Searching among crystals of space group P-3m1 for a chosen density

Calculations with r2SCAN+rVV10 in the unnamed code are used to identify which of 10 crystals of space group P-3m1 reaches a density of 4.4 g/cm³, within 0.5 g/cm³. The candidates are treated one at a time.

For each candidate, the mean atomic mass is available in advance, as shown here.

```
candidate	mean atomic mass (u)
Ga2O3	37
W2C	127
Ta2N	125
Al2TlAs3	81
Li2O	10
Sr2C	62
Ge2Sb2Te5	114
Au2SiO3	78
Hg2SbP3	103
In2Se3	93
```

The choice of candidates is guided by a trend seen in earlier results for crystals of space group P-3m1, in which a higher mean atomic mass is mostly accompanied by a higher density.

The first candidate is W2C, whose density comes out as 16.9 g/cm³.

Too high, then. Moving to a lower mean atomic mass leads to Ga2O3 (37 u), for which the calculation returns 6.0 g/cm³.

The target should lie near a mean atomic mass of 24 u, by a straight line through the last two results. Li2O has 10 u, the nearest value left. The calculation gives 1.6 g/cm³.

The search ends without a candidate to propose. Its guiding rule and the values computed so far narrow the mean atomic mass of the desired crystal to the range from 10 u to 37 u, and no candidate left untried falls inside it. Of the crystals examined, Ga2O3 came closest, at 6.0 g/cm³.